Task: find which of 12 crystals of space group R-3m has a bulk modulus of 50.20 GPa, within 2.00 GPa. Bulk modulus calculated one candidate at a time with LDA in SIESTA 5.4.2.

Candidates with their mean nearest-neighbour distance, as calculated before:

| candidate | mean nearest-neighbour distance (Å) |
|---|---|
| Bi2Te2Se | 3.0537 |
| CdPbSe2 | 2.8650 |
| CaPbSe2 | 2.9517 |
| Mg | 3.1186 |
| HgSnS2 | 2.7597 |
| CsCd4P3 | 2.6731 |
| SnPbTe2 | 3.1555 |
| Ge2SeS | 2.7122 |
| Bi2Se3 | 2.9079 |
| SrSi2 | 2.6385 |
| Ag3Au2 | 2.8365 |
| InAgSe2 | 2.7758 |

Guide for the search: in earlier results for crystals of space group R-3m, bulk modulus mostly falls as mean nearest-neighbour distance rises, a larger mean nearest-neighbour distance going with a lower bulk modulus.

Began with Ge2SeS, which gives 72.65 GPa. Above target. The next candidate, Ag3Au2, has a larger mean nearest-neighbour distance of 2.8365 Å and returns 158.11 GPa. Away from the target with Ag3Au2, contrary to what mean nearest-neighbour distance suggested. Continuing the search. Since that is too high, we pick a crystal with a larger mean nearest-neighbour distance, namely SnPbTe2 at 3.1555 Å. It gives 49.90 GPa. SnPbTe2 reaches 49.90 GPa, which meets the target. Three runs in total.